To identify which of 8 crystals that contain mercury has a minimum direct gap of 2.26 eV within 0.05 eV, we calculate the candidates one at a time with B3LYP in the unnamed plane-wave code. We use crystal structures that were previously relaxed with PBEsol. The following table gives the mean atomic mass of each candidate, available before the search.

\begin{tabular}{lr}
\hline
candidate & mean atomic mass (u) \\
\hline
Cd3HgTe3S (Pmm2) & 119.08 \\
CdHg4S5 (I-4m2) & 107.51 \\
MgHg4S5 (I-4m2) & 98.70 \\
Zn3HgTe3S (Pmm2) & 101.45 \\
HgPb3Te3S (Pmm2) & 154.63 \\
Mg3HgTe3S (Pmm2) & 86.05 \\
Zn3HgS4 (P3m1) & 65.62 \\
ZnHg4S5 (I-4m2) & 102.80 \\
\hline
\end{tabular}

In earlier results for crystals that contain mercury, the minimum direct gap is mostly smaller where the mean atomic mass is higher. This guides which candidate we examine next. Starting with HgPb3Te3S, we find a minimum direct gap of 1.36 eV. To bring the value up, we select CdHg4S5, whose mean atomic mass of 107.51 u is lower, and obtain 0.88 eV. For CdHg4S5, the value departs from the target instead of approaching it, so mean atomic mass only partly guides the choice. We proceed with further candidates. Since the result is too low, the next candidate has a lower mean atomic mass. For Zn3HgS4 (65.62 u), we obtain 2.27 eV. This crystal is the one sought, and the search ends.